### Choosing the biaxial strain in the (100) plane to tune the in-plane stress of Ba3ZrTi2O9 (P4/mmm)

At which biaxial strain in the (100) plane does the in-plane stress of Ba3ZrTi2O9 (P4/mmm) reach -12.40 GPa, within 1.00 GPa? Calculations with PBEsol in the unnamed code answer this. We can run at -3, -1.5, +1.5 and +3 % and at no other setting.

A first calculation at +1.5 % yields 4.95 GPa.
The current value is too high. More stretching needs more tensile stress, so -1.5 % is the next choice, and it gives -5.85 GPa.
A linear estimate from the last two runs puts the target at about -3.3 %, so we run the closest setting, -3 %, and get -12.74 GPa.
That matches -12.40 GPa within tolerance, so the search stops here, after three runs.